**Density of Ti3Co2Si3 (Cmcm) as a function of share of Ti replaced by Mo**

The share of Ti replaced by Mo at which Ti3Co2Si3 (Cmcm) attains a density of 5.776 g/cm³, within 0.200 g/cm³, is sought through calculations with PBE in VASP. Values exist only at 0, 33.3, 66.7, 83.3 and 100 %, with no intermediate settings.

A first calculation at 33.3 % yields 6.107 g/cm³. As the value is too high and the trend unknown, a second run at 66.7 % yields 6.931 g/cm³. That step moved away from the target, so the search turns to 0 %, with 5.257 g/cm³. The target of 5.776 g/cm³ lies between the results for the adjacent settings 0 % and 33.3 %, neither of which is within the tolerance. The search therefore ends without a match. The nearest result, 6.107 g/cm³, belongs to 33.3 %, and linear interpolation places the target at about 20 %.